**A chosen minimum direct gap sought among crystals that contain silicon**

The question was which of 11 crystals that contain silicon has a minimum direct gap of 0.61 eV, within 0.09 eV. The minimum direct gap was calculated with PBE in CP2K 2026.2, for one candidate at a time. Before these calculations, the structures were relaxed with PBEsol. The following table lists the mean atomic mass of each candidate, as already known:

<table>
<tr><th>candidate</th><th>structure</th><th>mean atomic mass (u)</th></tr>
<tr><td>Ba3VGa3Si2O14</td><td>P321</td><td>41.40</td></tr>
<tr><td>SiGe2SnO8</td><td>Immm</td><td>35.00</td></tr>
<tr><td>Zr2HfSiO8</td><td>Pm</td><td>43.08</td></tr>
<tr><td>OsSi</td><td>P2_13</td><td>109.16</td></tr>
<tr><td>WSiO5</td><td>I4mm</td><td>41.70</td></tr>
<tr><td>Zr3Si3N8</td><td>P-6</td><td>33.57</td></tr>
<tr><td>Ca2TiSiO6</td><td>P4/mmm</td><td>25.21</td></tr>
<tr><td>Zr3Si3N8</td><td>Pm</td><td>33.57</td></tr>
<tr><td>HfSiGe2O8</td><td>Cmm2</td><td>39.99</td></tr>
<tr><td>HgSiO3</td><td>C2/m</td><td>55.33</td></tr>
<tr><td>ZnSiO3</td><td>Ibam</td><td>28.29</td></tr>
</table>

The candidates were chosen with the help of earlier results for crystals that contain silicon, in which a higher mean atomic mass mostly goes together with a smaller minimum direct gap.

First, WSiO5 was calculated, with a result of 1.80 eV.

Too high a result was obtained, and the next candidate, Zr2HfSiO8, was picked for its higher mean atomic mass of 43.08 u. Its result is 2.88 eV.

The result for Zr2HfSiO8 moved away from the target, against the rule of thumb, so the mean atomic mass is not all that counts. The search was continued. To bring the result down, OsSi was taken next, as its mean atomic mass of 109.16 u is higher. It gave 0.59 eV.

The target of 0.61 eV is met within the tolerance, so this crystal is the one that was sought.